This memo reports a search for the biaxial strain in the (010) plane at which Ba3Al2Si2 (Immm) has a density of 4.104 g/cm³, to within 0.008 g/cm³. All runs use PBEsol in VASP. Only the following settings can be checked: 0, +1, +2 and +3 %.

First, at +3 %: 3.933 g/cm³. So far the value is too low, and stretching a crystal usually lowers its density. On that basis +1 % is next. Outcome: 4.044 g/cm³.

The next setting comes from a straight line through the last two runs, which hits the target at roughly -0.1 %. Nearest available is 0 %, with 4.100 g/cm³. Since this is within tolerance, the search ends after three runs.